At which strain along [110] under uniaxial stress does the band gap of LaOF (P4/nmm) come to 4.61 eV, within a tolerance of 0.01 eV? Calculations with PBEsol, carried out in VASP, are used to answer this. Runs were possible at -3.6, -2.4, -1.2 and 0 % only, and the discussion below is confined to these settings.

At −2.4 %, the initial calculation yields a value of 4.54 eV. This value is below the target, and a single run does not reveal in which direction the setting should change. A second calculation is therefore made at 0 %, giving 4.66 eV.

Drawing a straight line through the two most recent results, the target would be met at approximately −1.0 %. The calculation is therefore made at −1.2 %, the nearest available setting, and gives 4.61 eV. This is sufficiently close to the target value of 4.61 eV, and the search ends here.